Problem: which of 13 crystals that contain aluminium has an effective electron mass of 0.627 mₑ, within 0.040 mₑ? The effective electron mass is calculated with r2SCAN in the unnamed code, one candidate at a time.

For each candidate, the band gap is already available from previous calculations:

```
candidate              band gap (eV)
TaNbAl2O8 (Cm)                   3.5
AlIn3N4 (P3m1)                   0.6
Al5InAs6 (P31m)                  1.9
YAlO3 (I4/mcm)                   4.2
AlGaIn4N6 (Cm)                   0.8
La2ScAlO6 (R3)                   4.4
Al2In3P5 (I-4m2)                 1.7
Al3BN4 (Cmc2_1)                  4.4
Al2In4As5P (P3m1)                0.8
Al3Ga2InSb4P2 (C2)               0.6
Al5AsN4 (I-4)                    2.4
BaMg3Nb2Al2O12 (I4mm)            1.3
AlGaInBP4 (Pm)                   0.9
```

The choice is guided by earlier results for crystals that contain aluminium: in these, a larger band gap mostly comes with a larger effective electron mass.

TaNbAl2O8 is calculated first and gives 2.786 mₑ. Too high. Next is a crystal with a smaller band gap, namely Al3Ga2InSb4P2 (0.6 eV), which gives 0.106 mₑ. The linear estimate from the last two results is a band gap of about 1.2 eV. The closest remaining candidate is BaMg3Nb2Al2O12, at 1.3 eV, which gives 0.610 mₑ. The result is within the tolerance, so this is the crystal that was looked for.